This section seeks the biaxial strain in the (001) plane at which Ni3PdSi4 (Pm) attains an in-plane stress of 5.753 GPa, to within 0.700 GPa, using PET-OMat-S as implemented in UPET 0.3.1. Calculations are available only at -3, -1.5, +1.5 and +3 %, so the answer can be given only in terms of these settings.

A first calculation at -3 % gives a value of -7.360 GPa.

The value obtained so far is too low, and since more stretching needs more tensile stress, the next run was placed at -1.5 %, which gave -3.695 GPa.

Drawing a straight line through the two most recent runs places the target at roughly +2.4 %, so the next run is made at the nearest available setting, +3 %, and gives 5.797 GPa.

Since this agrees with the target of 5.753 GPa within the tolerance, no further runs are needed.

The table below summarises these runs, each listed in its place in the sequence of the work.

```
strain (%),in-plane stress (GPa)
-3,-7.360
-1.5,-3.695
3,5.797
```